**Searching crystals that contain antimony for a target shear modulus**

We search 10 crystals that contain antimony for a shear modulus of 83.43 GPa within 2.00 GPa, calculating each candidate separately with MACE-MPA-0 in MACE 0.3.16. Each candidate already has a volume per atom from earlier calculations. The table collects these values.

\begin{tabular}{lr}
\hline
candidate & volume per atom (Å³) \\
\hline
Ba2Ca2BiSbS (I4mm) & 36.6 \\
Y2ScSb3 (Immm) & 28.5 \\
B3SbAsP (Imm2) & 14.5 \\
MoSb (CsCl type) & 18.1 \\
Al3GaIn6B2Sb12 (P1) & 30.8 \\
AlGa2SbAs2 (P3m1) & 25.8 \\
TiAlIn2SbAs3 (Cm) & 28.2 \\
Li2ScSbS4 (C2/m) & 19.4 \\
Hf4CoIr3Sb4 (P-43m) & 20.5 \\
Ni3Sn2Sb2 (C2/m) & 18.7 \\
\hline
\end{tabular}

In earlier results, crystals that contain antimony whose volume per atom is larger mostly show a shear modulus that is lower. The choice of candidates relies on this. The search begins with TiAlIn2SbAs3, which gives 11.54 GPa. The result falls short of the target. We pick MoSb, with a smaller volume per atom of 18.1 Å³, and obtain 83.19 GPa. This is the crystal the search looks for, so the search stops.